Which pressure gives K4Cd2CS2 (P4/mmm) a mean nearest-neighbour distance of 2.8702 Å, to within 0.0030 Å? This is determined by calculations with PET-OMat-S in UPET. Only the settings 0, 0.5, 1, 1.5 and 2 GPa are available for runs.

The first run, at 0.5 GPa, gives 2.8830 Å. Value too high. The correction follows from the fact that pressure usually brings the atoms closer together, so 1.5 GPa is run next and gives 2.8552 Å.

A linear estimate from the last two runs puts the target near 0.96 GPa. The next run is at 1 GPa, the closest setting available, and gives 2.8690 Å. With 2.8690 Å at 1 GPa, the target is met after three runs.

For reference, the runs described so far, in the order they were made:

| pressure (GPa) | mean nearest-neighbour distance (Å) |
|---|---|
| 0.5 | 2.8830 |
| 1.5 | 2.8552 |
| 1 | 2.8690 |